**Screening point defects in crystals that contain sulfur by change in volume per atom**

We calculate the change in volume per atom of 10 point defects in crystals that contain sulfur with SOGGA in VASP 6.6.1, one candidate at a time, until one comes within 0.2 % of 1.3 %. Here is the distance to the site's neighbours for each candidate, as found in earlier calculations.

```
candidate	crystal structure	defect	mean distance to neighbours (Å)
Ta3S5	P1	Cl-doped, cell of 32 atoms	2.49
Zn3Cd2Se4S	R3m	Ga-doped, cell of 40 atoms	2.40
V5S4	I4/m	Sn-doped, cell of 27 atoms	2.62
AlAg2BS4	I-4	In-doped, cell of 40 atoms	2.43
Cd3HgS4	P-43m	Ag-doped, cell of 32 atoms	2.46
HgS	zinc blende	6.25% Cl	2.85
CuCSN	R3m	25% Co	1.83
CsMo3S3	P6_3/m	Sb-doped, cell of 28 atoms	2.81
BeS	zinc blende	6.25% Br	2.37
CuInS2	I-42d	25% Cd	2.52
```

Earlier results for point defects in crystals that contain sulfur show that those with a larger distance to the site's neighbours mostly have a larger change in volume per atom. This guides which candidate to try next.

For HgS with 6.25% Cl, the first candidate, we get 1.8 %.

Too high, so we pick a candidate with a smaller distance to the site's neighbours. Sb-doped CsMo3S3 has 2.81 Å and gives 2.6 %.

The result for Sb-doped CsMo3S3 moved away from the target, against the rule of thumb, so distance to the site's neighbours is clearly not the only thing that matters. We need to come down, so we try CuInS2 with 25% Cd, whose distance to the site's neighbours of 2.52 Å is smaller. The calculation gives 6.5 %.

With CuInS2 with 25% Cd, the result moved away from the target. The distance to the site's neighbours is a useful guide here, but not a complete one. We need to come down, so we try CuCSN with 25% Co, whose distance to the site's neighbours of 1.83 Å is smaller. The calculation gives -3.3 %.

Since we fell short, the next choice is BeS with 6.25% Br, with a larger distance to the site's neighbours of 2.37 Å. Its result is 1.4 %.

That matches 1.3 % within the tolerance, so this crystal is the one, found after five runs.